The question is which of 10 films with (10-10) faces reaches an ionisation energy of 3.1 eV within 0.2 eV. Each candidate gets its own HSE06@PBE calculation in GPAW. The crystal structures were relaxed beforehand with PBEsol, not with the method used here. Below is the band gap of each candidate, taken from earlier calculations.

```
candidate       crystal structure                     film  band gap (eV)
LiIO3(10-10)                 P6_3                    4.7 Å            5.9
HgTe(10-10)                P3_121                    6.5 Å            1.0
BaNaBi(10-10)               P-62m                    7.4 Å            0.7
MgZnO2(10-10)                R-3m                    4.3 Å            2.5
Li3N(10-10)                P6/mmm                   12.5 Å            1.9
BaSr2O3(10-10)              P-3m1                    9.6 Å            1.8
BaCl2(10-10)                P-62m                   20.8 Å            5.9
AlIn3N4(10-10)                  –  12 Å, Al at the surface            1.1
NaLi2H3(10-10)              P-3m1                   13.1 Å            3.8
Mg4CdO5(10-10)                  –  14 Å, Cd at the surface            2.9
```

The choice is guided by earlier results for films with (10-10) faces, where a larger band gap has mostly come with a higher ionisation energy. The first run, on BaSr2O3(10-10), gives 3.8 eV. To bring the value down I go to a smaller band gap: AlIn3N4(10-10) at 1.1 eV gives 5.9 eV. Against the rule of thumb, AlIn3N4(10-10) takes the value further from the target. So the band gap is not the only factor, and the search continues. To bring the value down I go to a smaller band gap: BaNaBi(10-10) at 0.7 eV gives 3.1 eV. The result is close enough to 3.1 eV, which makes this the crystal I was after.